# Finding the share of La replaced by Y that gives LaN (rock salt) a chosen density

We want to find the share of La replaced by Y at which LaN (rock salt) has a density of 6.533 g/cm³, give or take 0.050 g/cm³. To do so, we run calculations with AM05 in VASP 6.6.1. Only the following settings can be computed: 0, 25, 50, 75 and 100 %.

The search opens at 0 %, with a result of 7.019 g/cm³.

The first run already used a setting at one end of the available range, and its result came out too high. That leaves only settings on one side to try, so the next run uses 50 %. It gives 6.527 g/cm³. That result lies within the tolerance, and the search ends here, after two runs.